Screening films with (100) faces for a given ionisation energy

The ionisation energy of 15 films with (100) faces is calculated one candidate after another with HSEsol in VASP, until one is within 0.200 eV of 5.956 eV. Structural relaxation had been carried out beforehand with r2SCAN. For each candidate, the band gap is already known from earlier calculations and is shown in the table.

```
candidate        crystal structure    film  band gap (eV)
GaIn4As5(100)                  I-4  14.2 Å            1.3
HfSiSe(100)                 P4/nmm   7.2 Å            0.2
MgSb2O6(100)              P4_2/mnm   9.4 Å            3.4
Sc2GeTe4(100)                I-4m2   5.8 Å            1.4
In3SbAsP(100)                 Imm2   8.9 Å            1.2
MgZn3CdSe5(100)               Imm2   8.2 Å            2.7
Ag2HgSiTe4(100)              I-42m  12.6 Å            1.4
GaIn2SbAs2(100)               Imm2   8.6 Å            1.6
YSc2InN4(100)               I4/mmm   7.0 Å            1.9
SrBiIO2(100)                  Cmcm  11.7 Å            2.6
LaZnSbO(100)                P4/nmm   8.4 Å            1.2
Al4InSb4P(100)                 I-4   9.6 Å            0.9
HfTiO4(100)                  I-4m2   3.9 Å            5.3
ScIn2N3(100)                Cmc2_1  16.0 Å            2.2
Cd5TeSe2S2(100)              I-4m2   6.5 Å            2.0
```

Earlier results for films with (100) faces show that those with a larger band gap mostly have a higher ionisation energy. This was used to guide the choice.

Starting with In3SbAsP(100), the calculated ionisation energy is 5.146 eV.

The value is under the target. Next is Cd5TeSe2S2(100), whose band gap is larger, at 2.0 eV. The result is 5.884 eV.

Since the result agrees with 5.956 eV, this crystal is the one that was looked for.